The search covers 12 crystals that contain germanium and seeks a minimum direct gap of 3.796 eV, within 0.100 eV. The minimum direct gap of each candidate is calculated separately with PBEsol in GPAW 26.7.0. All calculations start from structures relaxed beforehand with r2SCAN.

The table below lists each candidate together with its mean atomic mass, which is known beforehand.

\begin{tabular}{lrr}
\hline
candidate & structure & mean atomic mass (u) \\
\hline
Si3GeO8 & P3 & 24 \\
Cd2Ge2N3Cl3 & R3 & 52 \\
ZrGe2SnO6 & Fm-3m & 45 \\
SiGeP2O & P2\_1 & 36 \\
GeO2 & P6\_222 & 35 \\
SiGeO4 & P2\_1 & 27 \\
SiGe3O8 & C2 & 31 \\
Mg3ZnSi2Ge2O12 & P1 & 27 \\
SiGeN2O & P2\_1 & 29 \\
GeO2 & Fd-3m & 35 \\
Si5Ge7 & R3 & 54 \\
Hf3Ge3N8 & Pm & 62 \\
\hline
\end{tabular}

Among crystals that contain germanium, a higher mean atomic mass mostly goes with a smaller value of minimum direct gap, according to earlier results. The search makes use of this.

1. For GeO2 (Fd-3m), the first candidate, the calculation gives 2.740 eV.
2. Because the result is too low, SiGeO4 is calculated next. Its mean atomic mass of 27 u is lower, and it yields 4.674 eV.
3. A straight line through the previous two results reaches the target at a mean atomic mass of about 31 u. Calculating SiGe3O8, the closest remaining candidate at 31 u, gives 3.805 eV.

With this result the search for a crystal matching 3.796 eV is complete.